Target: an in-plane stress of 4.790 GPa for GaBN2 (P3m1), within 1.000 GPa. I vary the biaxial strain in the (0001) plane and calculate with LDA, using SIESTA 5.4.2. My choice is limited to -2, -1, +1 and +2 %.

At -2 % the result is -12.300 GPa. So far the result is too low. I know that more stretching needs more tensile stress. That points to -1 %, and there I got -5.902 GPa. The last two points, joined by a straight line, put the target near +0.7 %. Closest available: +1 %. It gives 5.422 GPa. This result is within the tolerance, so no further runs are needed.